Calculations with MACE-MPA-0 in MACE are made, candidate by candidate, to find which of 10 crystals of space group P-31m reaches an elastic constant C11 of 207.4 GPa within 10.0 GPa. For each candidate, the volume per atom has been obtained in earlier calculations. The values are as follows.

```
candidate    volume per atom (Å³)
SrAs2O6                    12.964
Mn2FeC6N6                  13.586
V6PN2                      11.783
HfNb5N6                    11.106
HfW5N6                     10.269
Ta2C                       13.879
Fe7Ni2                     11.700
Mo2N                       12.399
Cr2N                        9.347
Zr10AlSnPb6                22.947
```

Among crystals of space group P-31m, a larger volume per atom has mostly gone with a lower elastic constant C11 in earlier results. The choice of candidate is guided by this. A value of 378.4 GPa is calculated for the first candidate, Cr2N. A larger volume per atom is sought because the last value is too high. The candidate SrAs2O6 (12.964 Å³) is taken and gives 260.1 GPa. By linear estimate, the target corresponds to a volume per atom of about 14.575 Å³. The next candidate is therefore Ta2C, whose volume per atom is 13.879 Å³. It gives 456.1 GPa. Contrary to the rule of thumb, the value for Ta2C lies further from the target. The volume per atom is therefore not the only factor, and the search goes on. As the last value lies above the target, Zr10AlSnPb6, with a larger volume per atom of 22.947 Å³, follows. It yields 204.3 GPa. The crystal sought is thereby found, and no further candidates are examined.